## Finding the right strain along a shortest lattice vector under uniaxial stress for a target maximum zone-centre phonon frequency without LO shift of HfSeS (single layer)

The question here: at what strain along a shortest lattice vector under uniaxial stress does the maximum zone-centre phonon frequency without LO shift of HfSeS (single layer) reach 302.69 cm⁻¹, within 0.50 cm⁻¹? We answer it with PBE calculations in CP2K. Calculations can be done at 0, +0.8, +1.6 and +3.2 % and at no other settings.

Starting at +0.8 %, we obtain 305.09 cm⁻¹.

Too high so far. A second run at +1.6 %, to learn the direction, gives 302.83 cm⁻¹. That meets the target: at +1.6 %, the value is 302.83 cm⁻¹, after two runs in total.